At which biaxial strain in the (001) plane does the in-plane stress of Sc7InN8 (P2/m) reach 11.991 GPa, within 1.000 GPa? PBE calculations in VASP 6.6.1 are used to find out. Runs are available only at -3, -1.5, +1.5 and +3 %.

Run 1 at +1.5 %: 6.440 GPa. Because more stretching needs more tensile stress, a value that is too low calls for a move toward +3 %. That run gives 12.148 GPa. The search is complete after two runs, since this value is within the tolerance. Linear interpolation between the runs places the exact value of 11.991 GPa at about +2.96 %.